## Selecting one of the films with (001) faces by its electron affinity

Target: an electron affinity of 4.697 eV, within 0.100 eV. Candidates: 10 films with (001) faces. Each is calculated with r2SCAN in VASP 6.6.1, one at a time. Before these calculations, all structures had been relaxed with PBE.

The band gap of each candidate is known from earlier calculations:

```
candidate     crystal structure                     film  band gap (eV)
CoSe2(001)                 Pa-3                    5.8 Å           0.44
Ge3SeO5(001)                  –  11 Å, Se at the surface           1.62
Li2HIO(001)                Pnma                    9.9 Å           4.37
MgS(001)              rock salt                   13.1 Å           3.37
Na4IrO4(001)               I4/m                    4.8 Å           1.32
MgO(001)                  Pm-3n                    6.6 Å           0.79
SnF2(001)              P4_12_12                   10.6 Å           3.55
ZnAs(001)                  Pbca                    7.6 Å           1.13
HfTiO4(001)                P2/c                   10.2 Å           2.61
RbF(001)              rock salt                   17.2 Å           5.65
```

Earlier results for films with (001) faces show that those with a larger band gap mostly have a smaller electron affinity. This guides the choice.

We start with SnF2(001), which gives 2.298 eV. The value is below the target, so we pick a smaller band gap. MgO(001) has 0.79 eV and gives 3.503 eV. This is too low. A crystal with a smaller band gap is next: CoSe2(001), with 0.44 eV. It gives 4.750 eV. That is within the tolerance, so this crystal is the one sought. The search took three runs.